Which of 9 crystals of three elements has a volume per atom of 16.937 Å³, within 0.500 Å³? We calculate the volume per atom for one candidate at a time. Each run uses PET-OMAD-S in UPET 0.3.1.

We already have the mean atomic mass of each candidate. The table shows these values.

| candidate | structure | mean atomic mass (u) |
|---|---|---|
| Ga4SbAs3 | Cm | 78.2 |
| Li2AuP | Cmcm | 60.5 |
| Nb5VN6 | P-6m2 | 50.0 |
| HfWO4 | Pc | 71.1 |
| In3SbP2 | I-4m2 | 88.0 |
| In7Au4Pd | P-43m | 141.5 |
| ScAl2As3 | P-6m2 | 53.9 |
| LiBe2Ge2 | P4/nmm | 34.0 |
| Nb4C4N | Cm | 48.2 |

The choice is guided by earlier results for crystals of three elements. In those, the mean atomic mass and the volume per atom mostly increase together. A higher mean atomic mass therefore points to a larger volume per atom. HfWO4 is calculated first. Its volume per atom is 10.773 Å³. This is too low. So we pick a crystal with a higher mean atomic mass: In3SbP2, with 88.0 u. It gives 28.219 Å³. The last two results give a linear estimate. The target should lie at a mean atomic mass of about 77.1 u. Among those left, Ga4SbAs3 is closest at 78.2 u. It yields 24.088 Å³. Look at the range of mean atomic mass that the search points to. It runs from 71.1 u to 78.2 u. This range follows from the results so far and from the rule that guided the search. None of the remaining candidates lies in it. Of all crystals tried in the three runs, HfWO4 came nearest, at 10.773 Å³. So the search ends without finding the wanted crystal.